### Adjustment of the density of ReMoS4 (P-3m1) by pressure

The following runs, performed with rev-vdW-DF2 in VASP, seek the pressure that brings the density of ReMoS4 (P-3m1) to 6.56 g/cm³, with a tolerance of 0.01 g/cm³. Calculations are available only at the following settings: 0, 0.5, 1 and 1.5 GPa.

A first calculation at 1.5 GPa returns 6.62 g/cm³.

So far the result is too high. It is known that pressure raises the density. The search therefore moves to 0.5 GPa, which yields 6.50 g/cm³.

From the last two runs, a linear estimate puts the target at about 1.00 GPa. Of the settings available, 1 GPa lies closest, and there the result is 6.56 g/cm³.

At 1 GPa the result, 6.56 g/cm³, lies within the tolerance of the target, and the search ends after three runs.